### Finding the biaxial strain in the (001) plane at which Cd2TeS (P-4m2) reaches a target volume per atom

The aim of this part is to find the biaxial strain in the (001) plane at which the volume per atom of Cd2TeS (P-4m2) reaches 29.821 Å³, to within 0.020 Å³, using PBE+D3(BJ) calculations in VASP. Only the settings -0.75, 0, +0.75 and +1.5 % were available for the runs.

The first run, at 0 %, gives 29.609 Å³.

It is known that stretching a crystal usually gives it more volume. As the current value was too low, this pointed towards +0.75 %, and that run returned 29.715 Å³.

From a linear estimate based on the last two runs, the target should be reached at about +1.50 %. Running at the nearest available setting, +1.5 %, gives 29.809 Å³.

Finally, +1.5 % gives 29.809 Å³, meeting the target of 29.821 Å³ after three runs.